The search covers 10 crystals of space group Fdd2. The goal is a formation energy within 0.0300 eV/atom of 0.3695 eV/atom, computed with PBE in Quantum ESPRESSO for one candidate after another. Known values of mean atomic mass for all candidates:

| candidate | mean atomic mass (u) |
|---|---|
| ZrSiGe | 64 |
| PtF4 | 54 |
| GeSe2 | 77 |
| TaVH | 78 |
| NaBiS2 | 74 |
| TiSiGe | 50 |
| Au2Se3 | 126 |
| WSb2 | 142 |
| HfSiGe | 93 |
| FeCoSb4 | 100 |

Earlier results for crystals of space group Fdd2 show that those with a higher mean atomic mass mostly have a higher formation energy. This guides the choice.

For Au2Se3, the first candidate, the calculated formation energy is 0.0010 eV/atom.

The last result is below the target, so WSb2 follows, whose mean atomic mass of 142 u is higher. It yields 0.3769 eV/atom.

This is the crystal the search was looking for. It took two runs.